Finding a crystal with a set Debye temperature among crystals of space group R-3m

Among 10 crystals of space group R-3m, we looked for a Debye temperature of 272.3 K to within 20.0 K, calculating one candidate at a time with PET-OMat-S in UPET 0.3.1.

Earlier calculations had given the volume per atom for every candidate, as shown in the following table.

```
candidate  volume per atom (Å³)
FeW3                     15.181
CrMoC2                    9.506
CuSbS2                   19.017
Co2Ni4Pd                 11.571
Pt4GeS5                  16.555
CuRhO2                   11.987
ZrSi5N8                   9.421
Li6ScPb                  19.753
ZrAg                     20.225
ScTlTe2                  32.194
```

The choice followed earlier results for crystals of space group R-3m, in which a larger volume per atom was mostly accompanied by a lower Debye temperature.

First calculated was CuSbS2, with a Debye temperature of 161.1 K. The result fell short of the target, so we went to FeW3, whose volume per atom of 15.181 Å³ is smaller. It gave 353.7 K. From a linear estimate through the last two results, the target lay near a volume per atom of 16.802 Å³. Of the candidates left, Pt4GeS5 came closest with 16.555 Å³. It gave 228.4 K. After three runs, the search was stopped. The earlier results and the search rule pointed to a volume per atom between 15.181 Å³ and 16.555 Å³ for a target of 272.3 K. No untried candidate lay in that interval, and the nearest value found was 228.4 K, for Pt4GeS5.